Finding the strain along [1-100] under uniaxial stress that gives W4SeS7 (P3m1) a target minimum direct gap

At which strain along [1-100] under uniaxial stress does the minimum direct gap of W4SeS7 (P3m1) reach 1.47 eV, within 0.01 eV? I answer this with GFN1-xTB calculations in tblite. My calculations cover 0, +0.8, +1.6 and +2.4 % and nothing else.

At 0 %, the first result is 1.49 eV. At the extreme setting used first, the computed value is too high. The remaining settings lie on a single side, and +0.8 % is taken next. It gives 1.44 eV. I could not find a setting within the tolerance. 0 % and +0.8 % are adjacent settings whose results bracket 1.47 eV, yet both miss it. 0 % comes closest, at 1.49 eV. Interpolating linearly between them puts the target at about +0.32 %.